Using LDA in CP2K 2026.2, the band gap of 9 crystals of space group P2_1/c is calculated one at a time until one comes to 0.597 eV, within 0.100 eV. The structures used here come from an earlier relaxation with PBEsol, not with the method used for these values.

The table below gives the known mean atomic mass of each candidate.

\begin{tabular}{lr}
\hline
candidate & mean atomic mass (u) \\
\hline
CaMgO4 & 21 \\
ZrO2 & 41 \\
CsHSO4 & 33 \\
NaBS2 & 24 \\
YCuSe2 & 78 \\
ZrS2 & 52 \\
K5SnAs3 & 60 \\
FeAsS & 54 \\
TiO2 & 27 \\
\hline
\end{tabular}

What helps here is that, for crystals of space group P2_1/c, earlier results show a higher mean atomic mass mostly going with a smaller band gap. I picked candidates on that basis.

I started with TiO2, which gave 2.097 eV.

The result lies above the target. The next candidate was ZrO2, with a higher mean atomic mass of 41 u, and it gave 3.452 eV.

Here the rule of thumb failed: ZrO2 moved the result away from the target. Other things besides the mean atomic mass play a part, and the search went on. Since the result is above the target, I moved to a higher mean atomic mass and took K5SnAs3 (60 u), which gave 0.563 eV.

Since that is close enough to 0.597 eV, this crystal is the one the search was meant to find, and the search ends after three runs.